The question here is at which strain along [100] under uniaxial stress the density of AlCuCl4 (P2/m) reaches 3.175 g/cm³, within 0.007 g/cm³. Calculations with PBE+D3(BJ) in GPAW 26.7.0 are used to answer it. Within this work, runs are possible at -2.4, -1.2, 0, +1.2 and +2.4 % and at no other settings.

With 0 % as the first setting, the result is 3.108 g/cm³. It is known that stretching a crystal usually lowers its density. With the present value too low, the next run therefore uses −1.2 %, which yields 3.141 g/cm³. The last two runs, joined by a straight line, place the target at about −2.4 %. At −2.4 %, the nearest setting to that, the result is 3.175 g/cm³. Here the tolerance is met, and the search stops after three runs in total.